**Finding the biaxial strain in the (010) plane at which Sc3InO6 (Cm) reaches a given density**

Using PBE in VASP, we search for the biaxial strain in the (010) plane at which the density of Sc3InO6 (Cm) lies within 0.010 g/cm³ of 4.442 g/cm³. Only the settings 0, +1.2, +2.4 and +3.6 % are open to calculation, so the search proceeds over this list alone.

Our first run is made at 0 %, and it gives 4.518 g/cm³. At this stage the value is too high. It is known that stretching a crystal usually lowers its density, and so the setting +1.2 % should bring the value closer to the target. The run gives 4.443 g/cm³. Since this is close enough to the target of 4.442 g/cm³, no further runs are needed.